### Search among crystals of space group P-3m1 that contain platinum for a set maximum zone-centre phonon frequency without LO shift

This memo tracks a search over 10 crystals of space group P-3m1 that contain platinum. Target maximum zone-centre phonon frequency without LO shift: 274.4 cm⁻¹, within 10.0 cm⁻¹. Runs use SevenNet-0 in SevenNet, one crystal at a time. Candidates and their known mean atomic mass:

| candidate | mean atomic mass (u) |
|---|---|
| Ni2PtSi6 | 53 |
| Co2PtSi6 | 53 |
| PdPtTe2 | 139 |
| ZnPtSi2 | 79 |
| Ni3PtSi2 | 71 |
| Fe2Ni9Pt | 70 |
| Pd3PtTe4 | 128 |
| PdPtSe2 | 115 |
| PdPtS2 | 91 |
| Cu2Pt3 | 142 |

In earlier results for crystals of space group P-3m1 that contain platinum, mean atomic mass and maximum zone-centre phonon frequency without LO shift mostly move in opposite directions. A higher mean atomic mass points to a lower maximum zone-centre phonon frequency without LO shift. The next candidate is picked on that basis.

Run 1 is PdPtTe2. The maximum zone-centre phonon frequency without LO shift comes out at 104.5 cm⁻¹. Too low, so we look for a lower mean atomic mass. PdPtS2 has 91 u. It gives 255.2 cm⁻¹. A linear estimate puts the target at about 85 u in mean atomic mass. The nearest candidate left is ZnPtSi2, with 79 u. Result: 268.8 cm⁻¹. This crystal fits the target 274.4 cm⁻¹. The search ends here, after three runs.